For Rb4Ni3Pd3S8 (C2), the biaxial strain in the (001) plane is sought at which the density equals 4.403 g/cm³, within 0.008 g/cm³. Calculations with r2SCAN+rVV10, carried out in the unnamed code, provide the answer. The available settings are restricted to -1, 0, +1 and +2 %, and no intermediate values can be computed.

A first calculation at +2 % yields 4.296 g/cm³. The value obtained so far is too low. Since stretching a crystal usually lowers its density, the next run is made at +1 %, which gives 4.351 g/cm³. Drawing a straight line through the two most recent results, one expects the target at roughly +0.1 %. At 0 %, the nearest setting to this, the value is 4.405 g/cm³. The deviation from the target is within the tolerance, and the search ends here.

For reference, every run is collected below in the order of execution.

```
strain (%)  density (g/cm³)
2                     4.296
1                     4.351
0                     4.405
```